To find the pressure at which Si4Ge3Sn4C5 (P3m1) has a mean nearest-neighbour distance of 2.056 Å (within 0.001 Å), I ran a series of LDA calculations in CP2K. Calculations can only be run at the following settings: 0, 1.5, 3 and 6 GPa.

At 0 GPa, the calculation gives 2.070 Å. Because pressure usually brings the atoms closer together, and the current value is too high, the appropriate next step is 3 GPa. The run there gives 2.056 Å. The result is within the tolerance, which ends the search after two runs.